At which biaxial strain in the (0001) plane does the in-plane stress of CoCu6Pt (P-6m2) reach 2.0 GPa, within 0.4 GPa? I ran PBE calculations in VASP to find out. The settings we could run are -1.5, -0.75, +0.75 and +1.5 %. Nothing in between was computed.

First run at -0.75 %: -2.3 GPa. The value so far is too low. Since more stretching needs more tensile stress, the next run goes to +1.5 %, which gives 4.1 GPa. A linear estimate gives about +0.76 %. The closest available setting is +0.75 %, with 2.1 GPa. Good enough. The search ends here, after three runs in total.